# A search of crystals of two elements for a given maximum zone-centre phonon frequency without LO shift

Which of 12 crystals of two elements reaches a maximum zone-centre phonon frequency without LO shift of 167.9 cm⁻¹, within 30.0 cm⁻¹? Candidates are calculated one after another with LDA in GPAW. The table lists the mean nearest-neighbour distance of every candidate, taken from earlier calculations.

```
candidate,structure,mean nearest-neighbour distance (Å)
Ge3Sn,P3m1,2.501
HfCo2,cubic Laves,2.509
Li3Au,Fm-3m,2.656
RuGe,P2_13,2.430
MgAg2,Immm,2.813
NiO2,CdI2 type,1.843
SiO2,P3_121,1.620
V3Rh,Pm-3n,2.410
YZn,CsCl type,3.006
SiC,P6_3/mmc,1.776
BP,P-6m2,1.837
GaAs,wurtzite,2.435
```

For crystals of two elements, earlier results link a larger mean nearest-neighbour distance to a lower maximum zone-centre phonon frequency without LO shift in most cases. This trend guides which candidate comes next.

The search starts with SiO2: maximum zone-centre phonon frequency without LO shift is 1144.5 cm⁻¹. To bring the value down, MgAg2 (mean nearest-neighbour distance 2.813 Å, so larger) is tried: 237.2 cm⁻¹. Linear estimate: mean nearest-neighbour distance near 2.904 Å. The nearest remaining candidate, YZn at 3.006 Å, gives 152.5 cm⁻¹. With this result inside the tolerance, this crystal is the answer. The search ends.